We want the biaxial strain in the (001) plane at which Si5Pb3 (Pmm2) has a volume per atom of 27.67 Å³, with a tolerance of 0.04 Å³. Each run is a PBE calculation in CP2K. For this question, the set of allowed settings is fixed: -2, -1, 0, +1 and +2 %.

Starting at −1 %, the calculation gives 27.25 Å³. At this point the result is too low. It is known that stretching a crystal usually gives it more volume. Applying this, the next setting is 0 %, and the run gives 27.44 Å³. A linear estimate from the last two runs puts the target near +1.2 %. We use the closest available setting, +1 %. It gives 27.65 Å³. This result is within the tolerance, and the search ends after three runs.